## Tuning the biaxial strain in the (0001) plane to reach a chosen volume per atom for MoSeS (R3m)

For MoSeS (R3m), the question was which biaxial strain in the (0001) plane would bring the volume per atom to 18.690 Å³, within 0.040 Å³. Runs with r2SCAN+D3(BJ) in VASP were made to settle it. The available settings were -1.5, -0.75, 0, +0.75 and +1.5 %, and no calculations were made between or beyond them.

The search started with a run at 0 %, which gave 19.074 Å³.
At this stage the value was too high. It is known that stretching a crystal usually gives it more volume. The search therefore continued with -0.75 %, and the result was 18.868 Å³.
From the last two runs, a linear estimate put the target at about -1.40 %. The nearest setting we could use was -1.5 %. It gave 18.666 Å³.
The result was close enough to 18.690 Å³, within the tolerance, and the search stopped here.

The table below lists every run described above, in the order in which it was carried out.

```
strain (%)  volume per atom (Å³)
0                         19.074
-0.75                     18.868
-1.5                      18.666
```